For 13 crystals that contain nitrogen, the question is which one has a maximum zone-centre phonon frequency without LO shift of 661.9 cm⁻¹ within 10.0 cm⁻¹. Runs use MACE-MPA-0 with MACE, one crystal at a time.

Each candidate with its known mean atomic mass:

```
candidate   structure  mean atomic mass (u)
LiNbNCl         P-6m2                  37.3
Zr4HfTiN6          Pm                  56.3
YSc3Al3N7        I4mm                  28.8
GaAlN2           P3m1                  31.2
ZrMoSiN           R3m                  57.3
HfTiN2O            Cm                  54.1
ZrHf5N6        P4/mmm                  89.0
CrWMo2N4         P3m1                  60.5
Y4AlN5           C2/m                  45.3
HfV2CN2          P3m1                  53.4
Sc2Al2InN5       R-3m                  32.9
VBeN2        P6_3/mmc                  22.0
Y3Sc2AlN6        C2/m                  39.0
```

In earlier results for crystals that contain nitrogen, those whose mean atomic mass is higher mostly have a lower maximum zone-centre phonon frequency without LO shift. The selection follows this rule, restricted to crystals that contain nitrogen.

Starting with LiNbNCl, the calculated maximum zone-centre phonon frequency without LO shift is 607.0 cm⁻¹. This is too low, so a crystal with a lower mean atomic mass is next: YSc3Al3N7, with 28.8 u. It gives 785.7 cm⁻¹. Drawing a straight line through the last two results gives a mean atomic mass near 34.7 u. Sc2Al2InN5, with 32.9 u, is the closest left and gives 659.3 cm⁻¹. The search stops here, since this crystal meets the target. Total: three runs.